The question here is which strain along [0001] under uniaxial stress gives LuAuSi (P-6m2) a density of 11.785 g/cm³, within 0.008 g/cm³. I calculated it with PBEsol in GPAW. I have 0, +0.75, +1.5 and +2.25 % to choose from when setting up runs, and nothing in between.

At 0 % the result is 11.889 g/cm³. The result so far is too high. Since stretching a crystal usually lowers its density, I moved to +0.75 %, which gives 11.837 g/cm³.

The linear estimate from the last two points is about +1.50 %. I ran the closest available setting, +1.5 %, and got 11.786 g/cm³. That is close enough to 11.785 g/cm³, so I ended the search here.